# Search for the biaxial strain in the (110) plane that gives ZrHfPb2O6 (I4mm) a target volume per atom

At which biaxial strain in the (110) plane does the volume per atom of ZrHfPb2O6 (I4mm) come to 13.975 Å³, within 0.040 Å³? Calculations with r2SCAN, run in VASP 6.6.1, are used to answer this. Calculations are possible at -2, -1, 0, +1 and +2 % and at no other setting.

At 0 %, the first result is 14.385 Å³. So far the result is too high. It is known that stretching a crystal usually gives it more volume. The next setting was therefore −2 %, which gave 13.999 Å³. This is within the tolerance of the target, and the search ends.